At which pressure does the bulk modulus of BeSe (zinc blende) come to 98.3 GPa, within 4.0 GPa? The question was answered with PBEsol calculations carried out in Quantum ESPRESSO. Runs are available at 0, 5, 10 and 20 GPa and at no other settings, which means the setting in question can only be one of these.

A first calculation at 0 GPa yields 80.0 GPa. The first run sat at one end of the available settings, and its value came out too low. That left settings on one side only, so the search moved to 5 GPa, which gave 99.0 GPa. This satisfies the tolerance, and the search is complete.